How to search films with (11-20) faces for a target electron affinity

Our goal is a crystal with an electron affinity of 4.36 eV, within 0.06 eV, chosen from 12 films with (11-20) faces. The calculations use PBE in GPAW 26.7.0, and we run them for one candidate at a time. Before these calculations, the crystal structures had been relaxed with PBEsol. For each candidate, the band gap is already known from earlier calculations. The table that follows lists them.

```
candidate             crystal structure                    film  band gap (eV)
Al2SbP(11-20)                       R3m                  10.3 Å          0.405
Si3Ge(11-20)                       P3m1         7.7 Å, H-capped          1.776
AgAuI2(11-20)                       R3m                   4.6 Å          1.588
LiScS2(11-20)                     P-6m2                   8.7 Å          1.605
BaAg2S2(11-20)                    P-3m1                   6.5 Å          1.209
MgZnO2(11-20)                      P3m1                   9.8 Å          2.129
Ga2AsN(11-20)                       R3m                   7.2 Å          0.560
Si3Ge2C(11-20)                     P3m1                   3.6 Å          0.517
Zn5Si5Te2C5S3(11-20)                  –  8 Å, Te at the surface          0.646
Si(11-20)                      P6_3/mmc         5.7 Å, H-capped          2.196
ZnGaPS(11-20)                       R3m                   3.8 Å          2.546
CsRbSnF6(11-20)                    P3m1                  12.4 Å          5.168
```

Earlier calculations on films with (11-20) faces show a trend that guides our choice: crystals of this kind with a larger band gap mostly have a smaller electron affinity. We start with Ga2AsN(11-20), whose electron affinity comes out as 4.25 eV. Too low, so next comes Al2SbP(11-20) with a smaller band gap of 0.405 eV, giving 4.40 eV. This falls within the tolerance, so the search is complete after two runs, and this crystal is our answer.